One at a time, 11 crystals that contain copper are calculated with PBEsol+D3(BJ) in VASP until one has a density of 8.02 g/cm³, within 0.20 g/cm³.

The candidates and their known mean atomic mass are as follows:

| candidate | mean atomic mass (u) |
|---|---|
| ZnCu (CsCl type) | 64.46 |
| CuI (P4/nmm) | 95.22 |
| CuTe (Pmmn) | 95.57 |
| CuI (Cmcm) | 95.22 |
| CuO (Cccm) | 39.77 |
| Al2Cu (I4/mcm) | 39.17 |
| Cu2O (Pn-3m) | 47.70 |
| YCu (CsCl type) | 76.23 |
| Al2Cu (P4/mmm) | 39.17 |
| TlCu2S2 (I4/mmm) | 79.12 |
| CdCu3 (Cu3Au type) | 75.76 |

For crystals that contain copper, earlier results link a higher mean atomic mass to a higher density in most cases, which guides the choice of candidate. The search starts with TlCu2S2: 7.60 g/cm³. The value is too low, so CuI (P4/nmm) is tried next for its higher mean atomic mass of 95.22 u. It gives 6.81 g/cm³. The step to CuI (P4/nmm) went away from the target despite the rule of thumb. Since the mean atomic mass is not all that counts, the search goes on. To raise the value, CuTe is calculated (mean atomic mass 95.57 u, higher): 7.96 g/cm³. The search ends with CuTe, at 7.96 g/cm³, after three runs.